Tuning the maximum zone-centre vibration frequency of CaHfN2 (R-3m) through the share of Hf replaced by Zr

The task is to find the share of Hf replaced by Zr at which CaHfN2 (R-3m) has a maximum zone-centre vibration frequency of 608.1 cm⁻¹, within 0.8 cm⁻¹. Calculations with PBEsol, run in the unnamed plane-wave code, provide the answer. The available runs cover 0, 33.3, 66.7 and 100 % and nothing in between.

At 100 %, the first calculation yields 603.2 cm⁻¹. The search began at one boundary of the settings, where the value proved too low. Moving to the only side left, it tries 33.3 % and finds 613.5 cm⁻¹. A linear estimate from the last two results points to about 68 %. We run the nearest available setting, 66.7 %, and get 608.3 cm⁻¹. This result falls inside the tolerance, and the search stops here.